### Controlling the minimum direct gap of Zn2CdS3 (Imm2) with the biaxial strain in the (100) plane: a worked exercise

The task is to find the biaxial strain in the (100) plane that brings the minimum direct gap of Zn2CdS3 (Imm2) to 1.49 eV, within 0.01 eV. Each run is a calculation with PBE in VASP 6.6.1. The allowed settings are -0.5, 0, +0.5 and +1 %, and no others.

A first calculation at 0 % yields 1.54 eV. This is too high. One run alone does not tell us which way to go, so we try −0.5 %. It gives 1.59 eV. From the last two points, a straight line predicts the target at roughly +0.50 %. We choose +0.5 %, which is closest. The result is 1.49 eV. The result agrees with the target 1.49 eV within the tolerance. We stop after three runs.